## Adjustment of the strain along [001] under uniaxial stress for a chosen volume per atom of ZnCd4Se5 (I-4m2)

Calculations with VASP 6.6.1 at the PBEsol level were used to find the strain along [001] under uniaxial stress for which the volume per atom of ZnCd4Se5 (I-4m2) lies within 0.01 Å³ of 27.05 Å³. I could run the calculations only at the following settings: -0.8, 0, +0.8 and +1.6 %.

My first calculation was made at 0 % and gave 26.99 Å³. The last result was too low, and because stretching a crystal usually gives it more volume, the following run used +0.8 %. It returned 27.02 Å³. A linear estimate from the last two results puts the target near +1.60 %. I used the closest available setting, +1.6 %, which gave 27.05 Å³. This is within the tolerance, so the search ended there after three runs.